A lattice parameter a of 6.8385 Å, within 0.0030 Å, was sought for La2ZnNiS6 (R-3) by varying the pressure. All runs were performed with PET-OMAD-S in UPET 0.3.1. The settings available for the runs are limited to 0, 1, 2 and 4 GPa.

The first run, at 1 GPa, gave 6.8546 Å. Because pressure usually shortens the lattice parameters, a value that is too high indicates on which side the next setting should lie. Accordingly, 4 GPa was tried, with a result of 6.8114 Å. According to a straight line through the two latest results, the target lies at about 2.1 GPa. At 2 GPa, the nearest possible setting, 6.8397 Å was obtained. The value agrees with the target of 6.8385 Å within the tolerance, and the search was therefore stopped after three runs.

In the following table, each run is listed in the order of its execution.

| pressure (GPa) | a (Å) |
|---|---|
| 1 | 6.8546 |
| 4 | 6.8114 |
| 2 | 6.8397 |